Identifying a crystal with a prescribed minimum direct gap among crystals that contain bismuth

Which of 11 crystals that contain bismuth has a minimum direct gap of 3.21 eV, within a tolerance of 0.10 eV? To answer this, the minimum direct gap of individual candidates is calculated in turn with HSE06 in the unnamed code. The following table lists the known mean atomic mass of each candidate.

| candidate | structure | mean atomic mass (u) |
|---|---|---|
| NbBiO4 | Cmc2_1 | 61.0 |
| CrBiO3 | R3c | 61.8 |
| BiFeO3 | R3c | 62.6 |
| Ba2Na4SrCaBi4 | C2/m | 110.9 |
| YBiSeO2 | Cmcm | 81.8 |
| Sr2ScBiO6 | R-3 | 52.5 |
| SrAgBiSe3 | P2_1/m | 106.9 |
| CuBiS2 | I-42d | 84.2 |
| BiO2 | C2/c | 80.3 |
| LuBiO4 | I4_1/a | 74.7 |
| Sr2ZnBiP | P2_1/m | 96.1 |

The choice of candidates draws on earlier results for crystals that contain bismuth, which indicate that a higher mean atomic mass mostly goes together with a smaller minimum direct gap.

The calculation for Sr2ZnBiP, taken first, gives 0.78 eV. To raise the result, a candidate with a lower mean atomic mass is selected, namely NbBiO4 (61.0 u). It yields 3.99 eV. The straight line defined by the last two results reaches the target at a mean atomic mass of approximately 69.5 u. The next calculation is therefore made for LuBiO4, whose mean atomic mass of 74.7 u is closest, and gives 2.53 eV. A linear estimate from the last two results puts the target near a mean atomic mass of 68.3 u. The closest remaining candidate is BiFeO3 (62.6 u), which yields 3.57 eV. After four runs, the search ends without a match. The results so far, read together with the rule that guided the search, place the wanted crystal at a mean atomic mass between 62.6 u and 74.7 u. However, none of the remaining candidates falls within this interval. The closest result was that of BiFeO3, at 3.57 eV, against a target of 3.21 eV.